**Finding the biaxial strain in the (001) plane that gives Cs2BrCl (P4/mmm) a target mean nearest-neighbour distance**

Which biaxial strain in the (001) plane gives Cs2BrCl (P4/mmm) a mean nearest-neighbour distance of 3.66 Å, within 0.01 Å? We address this with PBEsol calculations in Quantum ESPRESSO. Calculations are available only at -3, -1.5, 0, +1.5 and +3 %.

We begin with 0 %, which gives 3.60 Å.

The current result is too low. It is known that stretching a crystal usually moves its atoms apart. This points to +3 %, which yields 3.66 Å. With this result inside the tolerance, the search stops.